We need the biaxial strain in the (0001) plane that brings the volume per atom of Zn3CdS4 (P3m1) to 21.079 Å³, within 0.040 Å³. Runs are made with PET-OMAD-S in UPET. Runs are possible at -1, 0, +1 and +2 % only.

The first run is at 0 %. It gives 20.525 Å³.

It is known that stretching a crystal usually gives it more volume. The value is too low, so +1 % is the next setting. It gives 20.802 Å³.

A straight line through the last two runs reaches the target at about +2.0 %. The nearest available setting is +2 %. It gives 21.076 Å³.

This falls within the tolerance, and the search is done.